### Locating the strain along [0001] under uniaxial stress at which RbLuSe2 (R-3m) attains a given density

For RbLuSe2 (R-3m), the question is which strain along [0001] under uniaxial stress brings the density to 5.817 g/cm³, within 0.010 g/cm³. This is answered by calculations with PBE in VASP. Runs are limited to -3, -1.5, 0, +1.5 and +3 %, and no intermediate settings are available.

Starting at −3 %, we obtain 5.890 g/cm³. So far the value is too high. It is known that stretching a crystal usually lowers its density. The search therefore moves to −1.5 %, which gives 5.845 g/cm³.

Drawing a straight line through the two most recent points gives about −0.6 % for the target. The closest setting we can use is 0 %, and it yields 5.797 g/cm³. Between the neighbouring settings −1.5 % and 0 % the result passes the target of 5.817 g/cm³, but neither of them falls within the tolerance. Of the two, 0 % comes closest, with 5.797 g/cm³. Interpolating linearly, the target would be reached at about −0.6 %.